My target is a minimum direct gap of 6.910 eV for MgF2 (rutile), with a tolerance of 0.010 eV. I vary the biaxial strain in the (001) plane and calculate each setting with PW91 in FLEUR. The crystal structures used here had already been relaxed with PBE before I ran these calculations. I have set up calculations at -2, -1, 0, +1 and +2 % only. Settings between these values are not possible.

At −2 % I get 7.052 eV. Since the first value, taken at one end of the available settings, was too high, the remaining candidates all lie on a single side. Next comes 0 %, and it gives 6.913 eV. This is within the tolerance, so I stopped the search after two runs.